### Finding a given band gap among films that contain aluminium

Which of 12 films that contain aluminium has a band gap of 0.404 eV, within 0.060 eV? I calculated the band gap for one candidate at a time, using PBEsol in VASP. Below is the mean nearest-neighbour distance of each candidate, taken from earlier calculations.

| candidate | crystal structure | film | mean nearest-neighbour distance (Å) |
|---|---|---|---|
| V2AlIr(110) | – | 8 Å, Al at the surface | 2.57 |
| Al3Sb2As(11-20) | P3m1 | 10.6 Å | 2.55 |
| AlIn4Sb3As2(010) | Cm | 6.7 Å | 2.63 |
| ScAlN2(11-20) | R-3m | 9.1 Å | 1.99 |
| Al6Ag(11-20) | R-3 | 11.3 Å | 2.76 |
| GaAlP2(11-20) | R3m | 5.8 Å | 2.34 |
| ScAl2InO6(10-10) | P-3m1 | 5.6 Å | 1.89 |
| Al4Sb3As(010) | Cm | 4.3 Å | 2.52 |
| AlAuSn2(11-20) | P-3m1 | 9.0 Å | 2.70 |
| AlSb(110) | – | 9 Å, Sb at the surface | 2.66 |
| Al2BiAs(11-20) | P3m1 | 8.5 Å | 2.52 |
| AlBAsN(11-20) | R3m | 4.9 Å | 1.71 |

Earlier results for films that contain aluminium show that those with a larger mean nearest-neighbour distance mostly have a smaller band gap. I used this to choose the candidates.

For V2AlIr(110), the first candidate, the result is 0.000 eV. Since the value is too low, the next choice is GaAlP2(11-20), whose mean nearest-neighbour distance is smaller at 2.34 Å. The result is 0.388 eV. This is the crystal in question. The search is finished after two runs.